This search looks for the pressure that gives Hf3N2O3 (Cmcm) a volume per atom of 13.911 Å³, within 0.030 Å³. All runs use PET-OMat-S in UPET. Only a fixed set of settings is available for runs, namely 0, 2, 4, 6 and 8 GPa.

At 0 GPa, the first calculation gives 14.070 Å³. Running 4 GPa next gives 13.784 Å³. The choice of side comes from the fact that pressure lowers the volume per atom, and the value before it was too high. The last two runs, joined by a straight line, point to about 2.2 GPa. So we take 2 GPa, the closest available setting, which gives 13.923 Å³. This falls inside the tolerance, so the search is finished.